In search of the right pressure: the mean nearest-neighbour distance of MoS2 (R3m)

At which pressure does the mean nearest-neighbour distance of MoS2 (R3m) come to 2.3858 Å, within 0.0009 Å? I tried to answer this with PBE+D3(BJ) calculations in VASP. I could only run the calculations at 0, 2, 4 and 6 GPa, so the answer has to come from those settings.

I started at 6 GPa and got 2.3798 Å. So far the value was too low. It is well established that pressure usually brings the atoms closer together, so the next setting to try was 2 GPa, and it gave 2.3918 Å. The linear estimate from the last two runs is about 4.0 GPa. The nearest setting I can use is 4 GPa, which gives 2.3856 Å. This is within the tolerance, so the search is over.